The aim is to find the biaxial strain in the (110) plane at which the density of K3NbO8 (I-42m) reaches 3.096 g/cm³, to within 0.007 g/cm³. Calculations with PET-OMAD-S in UPET are used for this. Calculations are restricted to -2, -1, 0, +1 and +2 %, with no values in between.

The search starts at 0 %, which gives 3.129 g/cm³. The value so far is too high. Since stretching a crystal usually lowers its density, the next setting is +1 %, which gives 3.100 g/cm³. This is within the tolerance, so the search ends.